Tuning the lattice parameter b of Sb2Te2Se (R-3m) by adjusting the share of Sb replaced by Bi

We want to find the share of Sb replaced by Bi at which Sb2Te2Se (R-3m) has a lattice parameter b of 4.300 Å, allowing a tolerance of 0.005 Å. The calculations use rev-vdW-DF2 in VASP 6.6.1. We were able to run the calculations at 0, 25, 50, 75 and 100 %, and at no other settings.

The first run, at 25 %, gives 4.253 Å.

The value is below the target. Since one run alone does not indicate the direction, we try 75 %, which gives 4.303 Å.

The result is close enough to the target of 4.300 Å, and the search stops after two runs.

For reference, interpolation between the runs gives about 72.0 % as the setting for exactly 4.300 Å.